## Searching crystals with the cubic perovskite structure that contain oxygen for a crystal with a given band gap

This report follows a search among 15 crystals with the cubic perovskite structure that contain oxygen. The target is a band gap of 3.15 eV within 0.10 eV, and we calculate each candidate with PBEsol in the unnamed code.

Earlier calculations give the shortest interatomic distance for each candidate, as the table lists.

\begin{tabular}{lr}
\hline
candidate & shortest distance (Å) \\
\hline
CaMnO3 & 1.859 \\
SrVO3 & 1.905 \\
BaTiO3 & 1.985 \\
BaMnO3 & 1.940 \\
LaNiO3 & 1.890 \\
ZrSnO3 & 2.064 \\
KNbO3 & 1.993 \\
SrMoO3 & 1.975 \\
BaSnO3 & 2.061 \\
AgNbO3 & 1.975 \\
SrZrO3 & 2.065 \\
PbTiO3 & 1.960 \\
KTaO3 & 1.993 \\
BaZrO3 & 2.090 \\
SrFeO3 & 1.891 \\
\hline
\end{tabular}

The choice follows a trend from earlier results for crystals with the cubic perovskite structure that contain oxygen: where the shortest interatomic distance is larger, the band gap is mostly larger.

The first candidate is KTaO3, and its band gap comes out at 2.14 eV. Too low. We therefore turn to BaSnO3, whose shortest interatomic distance is larger at 2.061 Å, and obtain 0.86 eV. For BaSnO3, the value moves the wrong way despite its shortest interatomic distance. So shortest interatomic distance is not the only factor, and the search continues. To bring the value up, we take BaZrO3, a crystal with a larger shortest interatomic distance of 2.090 Å. The result is 3.18 eV. This crystal is the one the search looks for, so it ends here.